**Which of the crystals of two elements meets a Fermi velocity target**

One candidate at a time, the Fermi velocity is calculated with PW91 in VASP until one of 9 crystals of two elements gives 10.608 ×10⁵ m/s within 0.200 ×10⁵ m/s. The structures used here were first relaxed with PBE.

Listed below, the mean atomic mass of every candidate, known beforehand.

\begin{tabular}{lr}
\hline
candidate & mean atomic mass (u) \\
\hline
Ti3Mo (Fm-3m) & 60 \\
AgSe (zinc blende) & 93 \\
CuO (P4\_2/mmc) & 40 \\
AlIn (Cmcm) & 71 \\
Pd2Si (I4/mmm) & 80 \\
MoP (WC type) & 63 \\
Pt2Si (I4/mmm) & 139 \\
Fe2Ni (I4/mmm) & 57 \\
CuPt (R-3m) & 129 \\
\hline
\end{tabular}

The choice of candidate relies on earlier results for crystals of two elements, in which a higher mean atomic mass mostly came with a higher Fermi velocity.

First candidate: AgSe, with a Fermi velocity of 4.789 ×10⁵ m/s. Since the value is below the target, Pt2Si follows, with its higher mean atomic mass of 139 u. It gives 10.483 ×10⁵ m/s. This crystal meets the target within tolerance, found after two runs. End of search.